Screening crystals that contain gallium for a target mean nearest-neighbour distance

Using PET-OMat-S in UPET 0.3.1, I calculate the mean nearest-neighbour distance of 12 crystals that contain gallium one at a time until one reaches 2.5756 Å within 0.0300 Å. The mean atomic mass of all candidates is known beforehand. It is given in the following table.

| candidate | mean atomic mass (u) |
|---|---|
| AlGa3As2P2 (Pm) | 56.0 |
| Ga3In3As4P2 (Cm) | 76.3 |
| YAl2GaN4 (P-42m) | 33.6 |
| Sc3Al3Ga2Ni (P-62m) | 46.0 |
| YGa2Ni2C (I4/mmm) | 59.6 |
| Al2GaCu2 (P3m1) | 50.2 |
| GaAuO2 (R-3m) | 74.7 |
| GaAlAs2 (I-42d) | 61.6 |
| GaIn5Pt3 (I-4m2) | 136.6 |
| GaCuSn (I4mm) | 84.0 |
| Ba2TaGaO6 (P4/mmm) | 62.1 |
| Al2GaSb3 (Imm2) | 81.5 |

Earlier results for crystals that contain gallium show that those with a higher mean atomic mass mostly have a larger mean nearest-neighbour distance. I use this to choose the next candidate.

The first candidate is GaIn5Pt3, with a mean nearest-neighbour distance of 2.7576 Å. The result is above the target. Next is GaCuSn, with a lower mean atomic mass of 84.0 u, which gives 2.7328 Å. That is too high, so I take a crystal with a lower mean atomic mass next: GaAuO2, whose mean atomic mass is 74.7 u. It gives 2.0480 Å. Drawing a straight line through the last two points, I expect the target near a mean atomic mass of 81.9 u. I take Al2GaSb3, at 81.5 u the nearest one left, and get 2.6938 Å. The straight line through the last two results crosses the target at a mean atomic mass near 80.3 u. The nearest candidate still open is Ga3In3As4P2, with 76.3 u, and its result is 2.4924 Å. After five runs, I stopped the search at this point. The results so far and the rule guiding the search place the wanted crystal at a mean atomic mass between 76.3 u and 81.5 u, yet none of the candidates I have not tried falls in that interval. The closest result was that of Ga3In3As4P2, at 2.4924 Å.